The aim is to find the pressure at which ZrFe3Mo3Si6 (Cmm2) has a volume per atom of 13.7 Å³, to within 0.1 Å³. Calculations use PBE in the unnamed code. We can run the calculation at 0, 5, 10, 15 and 20 GPa, but not at any other setting.

The first run, at 5 GPa, gives 14.0 Å³. Setting 15 GPa is tried next and gives 13.4 Å³. The choice follows from the last result being too high, since pressure lowers the volume per atom.

A straight line through the last two runs reaches the target at about 10.0 GPa. The nearest available setting is 10 GPa, which gives 13.7 Å³. That meets the target of 13.7 Å³ within the tolerance. The search ends after three runs.

Table of runs to date, in the order performed:

| pressure (GPa) | volume per atom (Å³) |
|---|---|
| 5 | 14.0 |
| 15 | 13.4 |
| 10 | 13.7 |